At which pressure does the lattice parameter a of RbK2BiCl6 (Fm-3m) reach 10.8394 Å, within 0.0300 Å? Calculations with PBEsol in GPAW are used to answer this. Calculations are available at 0, 1.5, 3 and 4.5 GPa and at no other settings.

A first calculation is made at 1.5 GPa and returns 11.1124 Å. The value so far is too high. Since pressure usually shortens the lattice parameters, the next setting is 3 GPa, which gives 10.9171 Å. The change was right in direction but too small. A run at 4.5 GPa, further along, yields 10.7631 Å. Between 3 GPa and 4.5 GPa, two adjacent settings, the target of 10.8394 Å is passed, but both results miss it by more than the tolerance. Of these, 4.5 GPa comes nearest, at 10.7631 Å. Linear interpolation places the target at about 3.8 GPa.